This section looks for the pressure at which Al3Cu2Rh (Fmm2) has a volume per atom of 13.67 Å³. A deviation of 0.05 Å³ is allowed. The calculations use r2SCAN in VASP 6.6.1. The calculations can only be done at 0, 2.5, 5 and 10 GPa.

The first calculation is at 0 GPa. The result is 13.78 Å³.

So far the result is too high. Since pressure lowers the volume per atom, the next setting should be 5 GPa. The run with 5 GPa gives 13.29 Å³.

The target is bracketed by the runs at 0 GPa and 5 GPa. A run in between, at 2.5 GPa, gives 13.52 Å³.

The settings 0 GPa and 2.5 GPa are neighbours. The target of 13.67 Å³ lies between their results. Neither result is within the tolerance. The closest one is 0 GPa, with 13.78 Å³. A straight line between the two results reaches the target at about 1.1 GPa.